Here the task is to find which biaxial strain in the (001) plane gives KLaSn2O6 (P4/mmm) a minimum direct gap of 2.453 eV, within 0.030 eV, and r2SCAN calculations in VASP 6.6.1 do the work. Now, runs can be done at 0, +1, +2 and +3 %, but not at any other setting.

Our opening run at 0 % yields 2.843 eV. The first run lay at the limit of the available settings, and its value is too high. Of the settings left, +2 % is taken next. The result is 2.527 eV. Since the last step went the right way without reaching the target, +3 % is next, and it gives 2.368 eV. Neither neighbouring setting does the job. The result for +2 % and the one for +3 % bracket the target of 2.453 eV, but both are outside the tolerance, so the search stops without a match. The nearer one is +2 %, at 2.527 eV, and interpolating linearly between them puts the target at about +2.5 %.